Aim of this series: the biaxial strain in the (0001) plane giving Si5Ge2Sn3 (R3m) a volume per atom of 23.305 Å³ within 0.050 Å³, found from runs with PET-OMAD-S in UPET. Runs were possible only at -4.5, -3, -1.5 and 0 %.

A first calculation at 0 % gave 24.392 Å³. So far the result was too high. It is known that stretching a crystal usually gives it more volume. On that basis -1.5 % was chosen next. It gave 23.934 Å³. A straight line through the last two runs reached the target at about -3.6 %. The nearest available setting was -3 %, which gave 23.525 Å³. The last two results, joined by a straight line, put the target near -3.8 %. The next run was at -4.5 %, the closest available, and gave 23.303 Å³. The result lay within the tolerance, so the search stopped there.